For Mg2TiO4 (spinel), the pressure is changed until the lattice parameter a is 8.262 Å, within 0.008 Å. All runs are done with PBEsol in VASP. Only the values 0, 2.5, 5, 7.5 and 10 GPa can be sampled in the calculations.

At 0 GPa, the first run gives 8.377 Å. The value so far is too high. We know that pressure usually shortens the lattice parameters. The next run therefore used 5 GPa. It gave 8.296 Å. A straight line through the last two runs reaches the target at about 7.1 GPa. The nearest available setting is 7.5 GPa, which gives 8.260 Å. This value is close enough to the target. The search is complete after three runs.